Calculations with HSE06, performed in the unnamed code, are used to locate the biaxial strain in the (100) plane at which SnO2 (rutile) has an in-plane stress of 8.87 GPa, within 0.90 GPa. Within this study, a crystal can be computed at -3, -1.5, +1.5 and +3 % only.

At -1.5 %, the starting point, the calculation returns -4.57 GPa. It is well established that more stretching needs more tensile stress. As the current result was too low, the setting +3 % was the sensible next choice, and it returned 8.64 GPa. With this result inside the tolerance, the search is complete after two runs.